Runs in CP2K 2026.2 with PBEsol are used to find the biaxial strain in the (100) plane at which the density of Ni5Pd2PtSi8 (Pm) comes to 7.684 g/cm³, to within 0.020 g/cm³. No setting other than -4.5, -3, -1.5 and 0 % can be run.

Starting at 0 %, the value comes out at 7.370 g/cm³. The value so far is too low. Since stretching a crystal usually lowers its density, the next setting is −3 %, on the side this points to. It gives 7.599 g/cm³. A straight line through the two latest points meets the target at roughly −4.1 %. Next is −4.5 %, the nearest available, giving 7.672 g/cm³. This lies close enough to the target of 7.684 g/cm³, and the search stops after three runs.